## TaS2 (R-3m): the strain along [11-20] under uniaxial stress required for a prescribed Fermi velocity

Calculations at the LDA level in Elk 10.4.9 were used to locate the strain along [11-20] under uniaxial stress at which TaS2 (R-3m) attains a Fermi velocity of 5.28 ×10⁵ m/s, to within 0.01 ×10⁵ m/s. The crystal structures used in these calculations had previously been relaxed at the r2SCAN+D3(BJ) level. Runs can be carried out only at -3, -2, -1 and 0 %, with no intermediate settings.

The first run, at 0 %, gives 5.01 ×10⁵ m/s.

With the first run placed at one end of the range of settings and its result too low, all remaining candidates lie on a single side. Among them, -1 % comes next, and it gives 5.09 ×10⁵ m/s.

The linear estimate based on the last two runs is about -3.4 %, and the closest setting that can be used, -3 %, gives 5.29 ×10⁵ m/s.

With this result inside the tolerance, the search stops, having taken three runs in total.

A full record of these runs, arranged in the order in which they were performed, is given in the table that follows.

| strain (%) | mean Fermi velocity (×10⁵ m/s) |
|---|---|
| 0 | 5.01 |
| -1 | 5.09 |
| -3 | 5.29 |